Which of 11 crystals of space group Cmcm has a mean nearest-neighbour distance of 2.0184 Å, within 0.0300 Å? To answer this, we calculate the mean nearest-neighbour distance with PET-OMat-S in UPET, one candidate at a time. The following table lists the candidates together with their mean atomic mass, which is already known.

| candidate | mean atomic mass (u) |
|---|---|
| WB | 97 |
| MgCdCuO3 | 41 |
| ZrGe2 | 79 |
| FeAgO2 | 49 |
| VC | 31 |
| WC | 98 |
| TiFe2O5 | 30 |
| CaSn | 79 |
| AlCoRu | 62 |
| MoSiGe | 66 |
| SrLaFeO4 | 49 |

Earlier results for crystals of space group Cmcm show that those with a higher mean atomic mass mostly have a larger mean nearest-neighbour distance, and this guides the choice of candidates.

First we calculate WC and obtain 2.1421 Å. This is above the target. A lower mean atomic mass should help. WB has a mean atomic mass of 97 u, and its result is 2.1035 Å. This is too high, so a crystal with a lower mean atomic mass comes next: ZrGe2, with 79 u. It gives 2.7181 Å. The rule of thumb does not hold for ZrGe2, whose result lies further from the target. Clearly more than the mean atomic mass counts here, and we continue. Being too high, this points towards a lower mean atomic mass. The candidate VC, with a mean atomic mass of 31 u, gives 2.0308 Å. This crystal therefore meets the target, and the search stops after four runs.